## Finding a crystal with a given bulk modulus among crystals of two elements

The search ran over 14 crystals of two elements, looking for a bulk modulus of 41.31 GPa within 9.00 GPa. Candidates were calculated one after another with PET-MAD-S 1.6 in UPET. The table below gave the volume per atom for every candidate, taken from earlier calculations.

| candidate | volume per atom (Å³) |
|---|---|
| Al7Mo (Pm-3) | 15.7 |
| ReW7 (P-4m2) | 16.0 |
| TaN (P-62m) | 11.5 |
| KI (CsCl type) | 39.3 |
| Ga2Au (antifluorite) | 18.8 |
| InS (rock salt) | 22.4 |
| RuSn2 (I4/mcm) | 19.5 |
| MgAl (P4/mmm) | 18.8 |
| TeO3 (R-3c) | 11.6 |
| Si5Ge7 (Pm) | 21.6 |
| RuO2 (rutile) | 10.4 |
| Nb2W3 (Fmmm) | 16.7 |
| WN (wurtzite) | 11.8 |
| FeSe2 (Pnnm) | 16.5 |

For crystals of two elements, earlier results suggested that when the volume per atom was larger, the bulk modulus was mostly lower. That steered the choice. We picked FeSe2 to start with, and it came out at 116.69 GPa. The value was too high. Next came InS, a crystal with a larger volume per atom (22.4 Å³), and it gave 53.99 GPa. That was too high, so the next crystal had a larger volume per atom. It was KI, with 39.3 Å³, and it gave 14.75 GPa. We stopped the search without a match. Going by the rule that guided it and what we had already computed, the volume per atom had to land between 22.4 Å³ and 39.3 Å³ to reach 41.31 GPa. No candidate we hadn't tried yet sat in that window. Of everything we ran, InS came closest, with 53.99 GPa.